The aim of this part was to find the biaxial strain in its plane at which the band gap of ZrPtSe2S2 (single layer) reached 1.067 eV, within 0.008 eV. To answer this, calculations were run with GLLB-SC in GPAW. For the geometry, structures that had previously been relaxed with r2SCAN were used. Calculations could be done only for the settings -0.75, 0, +0.75 and +1.5 %, and no values between or beyond these were available.

At 0 %, the first calculation gave 1.130 eV.

The value was above the target. Since one run could not show the direction, a second run was made at +0.75 %, which gave 1.184 eV.

A linear estimate based on the last two runs gave about -0.87 %. The run at the nearest available setting, -0.75 %, gave 1.068 eV.

The result was within the tolerance, and the search ended here after three runs.